Finding the biaxial strain in the (110) plane at which Cs2YAgF6 (Fm-3m) reaches a target band gap

Using AM05 in VASP, we searched for the biaxial strain in the (110) plane at which the band gap of Cs2YAgF6 (Fm-3m) equalled 3.30 eV within 0.01 eV. The structures used here had first been relaxed with a different method, PBE. Only 0, +1.5, +3 and +4.5 % were open to calculation, so the answer had to be chosen from among these values.

The first run, at +4.5 %, gave 3.26 eV. With the first run at the end of the available range and its result too low, every remaining candidate lay on one side. We took +3 % next and obtained 3.28 eV. Treating the last two results as lying on a straight line gave an estimate of about +1.5 %, so the next run was made at +1.5 %, yielding 3.30 eV. This was within the tolerance of the target, and the search ended after three runs.